### Search over strain along [0001] under uniaxial stress for a set transverse strain of Hf5CuSn3 (P6_3/mcm)

Question: at which strain along [0001] under uniaxial stress does the transverse strain of Hf5CuSn3 (P6_3/mcm) reach -0.222 %, within 0.050 %? Calculations with PET-MAD-S 1.6 in UPET are used to find out. We can set up runs at -2.4, -1.2, +1.2 and +2.4 % and at no other setting.

At +2.4 % the result is -0.426 %.

Current value too low. As a crystal that is stretched in one direction usually shrinks across it, -1.2 % is the setting to try now. It gives 0.237 %.

Drawing a straight line through the two latest results points to roughly +1.3 %. At +1.2 %, the nearest setting, the value is -0.207 %.

Target reached, and the search ends after three runs.